This search goes through 9 crystals that contain arsenic one at a time, calculating the bulk modulus with PET-OMAD-S in UPET 0.3.1, until one reaches 70 GPa within 1 GPa. For each candidate, the volume per atom from earlier calculations is as follows:

| candidate | volume per atom (Å³) |
|---|---|
| Al3InSb2As2 (Pm) | 27.11 |
| Al6AsP5 (Pm) | 20.84 |
| Al4GaIn5Sb8As2 (C2) | 30.30 |
| Al4As3P (I-42m) | 22.24 |
| CaCd2As2 (P-3m1) | 23.47 |
| Ge5As3 (Pm-3m) | 19.06 |
| Al4AsPS3 (P-6m2) | 19.12 |
| Ga3AsP2 (P3m1) | 20.94 |
| Ag2AsPN4 (I-4) | 11.85 |

Going by earlier results for crystals that contain arsenic, candidates with a larger volume per atom should mostly have a lower bulk modulus, so the choice is made on that basis.

The search starts with CaCd2As2, giving 54 GPa.

Below the target, hence a smaller volume per atom: Ga3AsP2, with 20.94 Å³, gives 73 GPa.

The result is above the target, so we moved to Al4As3P, whose volume per atom is larger at 22.24 Å³. It gives 71 GPa.

That identifies the crystal sought, and no further candidates are needed.